The task is to find, among 12 crystals of space group C2, a crystal whose band gap is 5.1 eV within 0.2 eV. The calculations use r2SCAN+D3(BJ) in the unnamed code. They are done one candidate at a time.

The following table lists the mean nearest-neighbour distance of the candidates. All values come from earlier calculations.

```
candidate,mean nearest-neighbour distance (Å)
BiTeS2,2.576
AlPSe2S2,2.145
NbI2O,2.332
InPSe2S2,2.179
AlGa2In3As6,2.503
BeCu2GeTe2Se2,2.359
MgSi2GeO7,1.675
GaPSe2S2,2.147
MgHfSi2O7,1.699
Zr3Te2Se2S2,2.659
AlGa2In3Sb6,2.703
Ga2CuAgTe2Se2,2.494
```

The trend holds within crystals of space group C2. Earlier results link a larger mean nearest-neighbour distance to a smaller band gap in most cases. So the mean nearest-neighbour distance guides the choice.

1. We calculate InPSe2S2 first. Its band gap is 2.1 eV.
2. We are below the target. We pick a crystal with a smaller mean nearest-neighbour distance. That is MgSi2GeO7, with 1.675 Å, and it gives 5.1 eV.

This is the crystal we wanted. No further candidates are needed.